Using VASP 6.6.1 with PBE, we look for the strain along [110] under uniaxial stress at which the minimum optical phonon frequency of TiO2 (I4_1/amd) comes to 93.58 cm⁻¹, to within 2.00 cm⁻¹. Runs are possible only at -2, -1, 0, +1 and +2 %.

With 0 % as the starting point, the value is 115.06 cm⁻¹. With the value above target and no direction yet known, a run at -2 % follows and yields 125.39 cm⁻¹. Wrong direction. Turning to the other side, a run at +2 % gives 94.74 cm⁻¹. This falls within the tolerance, so the search for 93.58 cm⁻¹ ends with three runs.